This section determines the pressure required for Al3B5As8 (Pm) to reach a mean nearest-neighbour distance of 2.071 Å within 0.001 Å. All runs were performed in Quantum ESPRESSO at the rev-vdW-DF2 level. No settings other than 0, 2, 4 and 6 GPa are accessible in the calculations.

The first setting tested was 0 GPa, giving 2.082 Å.

Because pressure usually brings the atoms closer together, a result that is too high indicates on which side the next setting lies. 2 GPa was therefore run, giving 2.071 Å. This lies within the tolerance, and the search was completed.